We want to know at what pressure the volume per atom of ZnO (wurtzite) comes to 11.283 Å³, give or take 0.030 Å³. To find out, we run PET-MAD-S 1.6 in UPET. Calculations are limited to this set: 0, 2, 4, 6 and 8 GPa.

The first setting is 6 GPa, which gives 11.366 Å³. We know that pressure lowers the volume per atom. With the current value too high, that points towards 8 GPa, and the run there gives 11.236 Å³. Between 6 GPa and 8 GPa there is no further setting to try, and neither of them lands within the tolerance of the target. Of the two, 8 GPa comes closest with 11.236 Å³. If we draw a straight line between the results, 11.283 Å³ is reached at about 7.3 GPa.